**Finding a crystal with a given transverse speed of sound among crystals of two elements**

Suppose we want a crystal with a transverse speed of sound of 1.73 km/s, give or take 0.20 km/s, among 12 crystals of two elements. We calculate the transverse speed of sound of the candidates one by one with PBE, using CP2K 2026.2. The table below gives the known mean atomic mass of each candidate.

| candidate | structure | mean atomic mass (u) |
|---|---|---|
| GaN | zinc blende | 41.87 |
| Pd3Ru | Cu3Au type | 105.08 |
| TiC | rock salt | 29.94 |
| SiGe | NiAs type | 50.36 |
| TiAl3 | I4/mmm | 32.20 |
| LaSn3 | Cu3Au type | 123.76 |
| AlN | P6_3/mmc | 20.49 |
| HgS | zinc blende | 116.33 |
| AlP | wurtzite | 28.98 |
| ScN | zinc blende | 29.48 |
| WC | rock salt | 97.93 |
| PtSn2 | fluorite | 144.17 |

A useful guide here comes from earlier results for crystals of two elements. In these, a higher mean atomic mass is mostly found together with a lower transverse speed of sound, and we chose candidates accordingly.

First we calculate TiAl3, which gives 5.11 km/s.

Since we are above the target, we look for a higher mean atomic mass. For LaSn3 it is 123.76 u, and the result is 1.83 km/s.

That matches the target of 1.73 km/s, and so this crystal is the one sought. The search took two runs in total.